This search covers 12 crystals that contain tin. It seeks a volume per atom of 26.339 Å³ (tolerance 0.600 Å³) and calculates it with rev-vdW-DF2 in CP2K for one candidate at a time.

The table gives the known mean atomic mass for every candidate.

| candidate | mean atomic mass (u) |
|---|---|
| GeSn4C3 (Amm2) | 72.94 |
| Ge3SnC4 (P3m1) | 48.08 |
| ZnSnS2 (P-6m2) | 62.05 |
| CaSnO3 (R-3) | 41.36 |
| Sn4Se7S (P3m1) | 88.31 |
| PtSnS4 (C2/m) | 73.67 |
| Cu2AgSn (P-6m2) | 88.42 |
| SiSnTe (P4/nmm) | 91.46 |
| SnSiO4 (Cmmm) | 35.13 |
| GeSn (R-3m) | 95.67 |
| TaSn (P6_3/mmc) | 149.83 |
| Mo3SnS8 (Imm2) | 55.25 |

Among crystals that contain tin, a higher mean atomic mass has mostly gone with a larger volume per atom in earlier results, and the choice follows this.

For SnSiO4, the first candidate, the result is 10.180 Å³.

Too low, so next is GeSn, with its higher mean atomic mass (95.67 u). It comes out at 30.787 Å³.

A straight line through the last two results puts the target at a mean atomic mass of about 82.60 u. Of those left, Sn4Se7S comes nearest (88.31 u) and gives 26.425 Å³.

That matches the target of 26.339 Å³, so this is the crystal sought. The search ends after three runs.